We looked for a crystal with a defect formation energy of 4.433 eV, give or take 0.100 eV, among 9 point defects in crystals that contain boron. Candidates were calculated one by one with r2SCAN in GPAW. The table below lists the maximum shift of a host atom of each candidate, as found in earlier calculations.

| candidate | crystal structure | defect | max. shift of a host atom (Å) |
|---|---|---|---|
| YSc3B8 | P6/mmm | C interstitial, cell of 25 atoms | 0.43 |
| NbB2 | P6/mmm | B vacancy, cell of 23 atoms | 0.03 |
| B3AsP2 | I-4m2 | B vacancy (next to 2 As and 2 P), cell of 29 atoms | 0.19 |
| HfB2 | P6/mmm | H interstitial, cell of 25 atoms | 0.06 |
| Al2GaBAs4 | Pm | As vacancy (site 4 of 4), cell of 31 atoms | 0.65 |
| GaB2As3 | Imm2 | B vacancy, cell of 29 atoms | 0.18 |
| YB6 | Pm-3m | B interstitial, cell of 29 atoms | 0.56 |
| B | R-3m | B vacancy (6-fold site), cell of 47 atoms | 0.24 |
| ZrB2 | P6/mmm | B vacancy, cell of 23 atoms | 0.07 |

Earlier results for point defects in crystals that contain boron show that those with a larger maximum shift of a host atom mostly have a higher defect formation energy. This helps decide which candidate to try next.

Starting with the B vacancy in GaB2As3, we get 2.012 eV. Too low. We move to a larger maximum shift of a host atom and try the B interstitial in YB6 (0.56 Å), which gives 4.399 eV. That matches the target of 4.433 eV, so the search ends here.